Using VASP and PBE, we look for the biaxial strain in the (001) plane at which the calculated mean nearest-neighbour distance of ScBN2 (C2/m) equals 1.6325 Å, allowing a deviation of 0.0020 Å. For this task, the runs have been set up at -2.4, -1.2, 0, +1.2 and +2.4 % and at no other settings.

The first calculation, at 0 %, yields 1.6535 Å. Our current result is too high, and we know that stretching a crystal usually moves its atoms apart. This tells us which side of the range to search, and the next run, with −2.4 %, gives 1.6338 Å. This lies within the tolerance of the target, so the search ends here.